The task is to find the biaxial strain in the (100) plane that brings the density of GaInTeSe (Cm) to 6.68 g/cm³, within 0.01 g/cm³. Each run is a calculation with PBEsol in VASP 6.6.1. Runs are possible only at the settings -1.5, -1, -0.5 and 0 %.

A first calculation at −1.5 % yields 6.71 g/cm³.

We have a value that is too high. It is known that stretching a crystal usually lowers its density. That points the search toward −1 %. With −1 % we obtain 6.68 g/cm³. This is within the tolerance. The search ends here.